# Tuning the minimum direct gap of LaYTa2O8 (C2) by means of the biaxial strain in the (001) plane

For LaYTa2O8 (C2), we look for the biaxial strain in the (001) plane giving a minimum direct gap of 4.298 eV, accepting results within 0.007 eV. The calculations use PBE in VASP. Runs are possible at -0.75, 0, +0.75 and +1.5 % and at no other setting.

A first calculation at 0 % returns 4.234 eV. The result falls short of the target. To establish the direction, a further run is made at +0.75 %, returning 4.279 eV. Since the value has moved towards the target but not reached it, +1.5 % is tried next, with a result of 4.316 eV. As the neighbouring settings +0.75 % and +1.5 % bracket 4.298 eV but both miss the tolerance, the search closes without a result. The nearest value is 4.316 eV, obtained at +1.5 %, and a straight line between the two results meets the target at approximately +1.14 %.